### Finding the pressure that gives Ru (hcp) a target mean nearest-neighbour distance

The target is a mean nearest-neighbour distance of 2.613 Å for Ru (hcp), within 0.002 Å. We calculate with PBEsol in the unnamed code to locate the pressure that gives it. Runs are available at 0, 4, 8, 12 and 16 GPa and at no other setting.

At 0 GPa, the first calculation yields 2.632 Å. With the value too high, the study turns to the side that the physics favours, because pressure usually brings the atoms closer together. It runs 8 GPa and obtains 2.614 Å. The result lies within the tolerance, which ends the search after two runs.